Runs with MACE-MPA-0 in MACE determine the biaxial strain in the (100) plane at which FeNiW4B4 (C2/m) has a mean nearest-neighbour distance of 2.079 Å, within 0.002 Å. Runs are possible at -3, -1.5, 0, +1.5 and +3 % only.

The first run, at 0 %, gives 2.100 Å.

The value so far is too high. Since stretching a crystal usually moves its atoms apart, the search moves to -1.5 %, which gives 2.090 Å.

By a linear estimate from the last two runs, the target lies at about -3.1 %. At the nearest setting, -3 %, the result is 2.080 Å.

This lies within the tolerance, so the search stops here.

All runs appear below in the sequence in which they were carried out.

```
strain (%)  mean nearest-neighbour distance (Å)
0                                         2.100
-1.5                                      2.090
-3                                        2.080
```